## How the pressure must be set to reach the wanted lattice parameter a in Th5Sb3 (P6_3/mcm)

Problem: at which pressure does the lattice parameter a of Th5Sb3 (P6_3/mcm) reach 9.33 Å, to within 0.01 Å? This is answered by calculations with r2SCAN in VASP 6.6.1. We may carry out runs at 0, 2, 4 and 8 GPa and at no intermediate or additional settings.

A first calculation at 0 GPa yields 9.41 Å.

So far the result is too high, and pressure usually shortens the lattice parameters. This points to 2 GPa, where we obtain 9.33 Å. The result agrees with the target of 9.33 Å within the tolerance, so no further runs are needed.